The aim was a density of 5.892 g/cm³ for Ti3MoN2 (Imm2), with a tolerance of 0.007 g/cm³, reached by varying the strain along [001] under uniaxial stress. All runs were done in VASP 6.6.1 at the r2SCAN level. Runs were available for -1.5, 0, +1.5 and +3 %, and only for these.

A first run was made at 0 %. It gave 5.940 g/cm³. It is known that stretching a crystal usually lowers its density. With the value too high, +3 % was chosen next and gave 5.835 g/cm³. A straight line through the last two runs reached the target at about +1.4 %. The nearest available setting was +1.5 %, which gave 5.888 g/cm³. This lay close enough to 5.892 g/cm³, and the search was ended after three runs.